### Screening crystals that contain cadmium by maximum zone-centre phonon frequency without LO shift

The aim is to find, among 16 crystals that contain cadmium, one with a maximum zone-centre phonon frequency without LO shift of 576 cm⁻¹, give or take 20 cm⁻¹. Candidates are calculated one by one with CHGNet 0.3.0 in the chgnet package.

From previous calculations, the volume per atom of every candidate is known. The table lists them.

| candidate | structure | volume per atom (Å³) |
|---|---|---|
| CdCuO2 | P4/mmm | 11.8 |
| CdS | P6_3mc | 26.2 |
| La2TiCdO6 | Fm-3m | 13.7 |
| KCdI3 | cubic perovskite | 43.2 |
| MgCdSn4O6 | P3m1 | 18.3 |
| Cd2TeSe | P-4m2 | 33.0 |
| CdS | wurtzite | 26.2 |
| ZnCdTe2 | P-4m2 | 32.8 |
| LaScCdO4 | I4mm | 14.6 |
| MgCdCo4O6 | P3m1 | 13.0 |
| Mg3Cd | Cu3Au type | 22.0 |
| CdCo4CuO8 | F-43m | 10.2 |
| MgCd2HgO4 | R3m | 16.3 |
| MgCdCo4O6 | Cm | 13.0 |
| Cd2AsCl | P3m1 | 31.3 |
| ZnCdTe2 | P3m1 | 32.7 |

Earlier results for crystals that contain cadmium show that those with a larger volume per atom mostly have a lower maximum zone-centre phonon frequency without LO shift, which helps guide the choice. Candidate one is CdS (wurtzite), and it gives 240 cm⁻¹. Below target. Next is CdCuO2, chosen for its smaller volume per atom (11.8 Å³), and it gives 451 cm⁻¹. Too low, so the next pick has a smaller volume per atom. That is CdCo4CuO8, at 10.2 Å³, and it comes out at 589 cm⁻¹. That is a match, which ends the search after three runs.